## TaNb3Ga4O16 (C2): strain along [001] under uniaxial stress required for a target density

Calculations with r2SCAN in VASP serve to find the strain along [001] under uniaxial stress at which the density of TaNb3Ga4O16 (C2) equals 6.54 g/cm³ within 0.01 g/cm³. No settings other than -3.6, -2.4, -1.2 and 0 % were accessible to the calculations.

A first calculation at -1.2 % gives 6.50 g/cm³.

The value so far is too low. Since stretching a crystal usually lowers its density, the next setting is -2.4 %, which gives 6.55 g/cm³. The search thus ends after two runs, the target of 6.54 g/cm³ being met within the tolerance.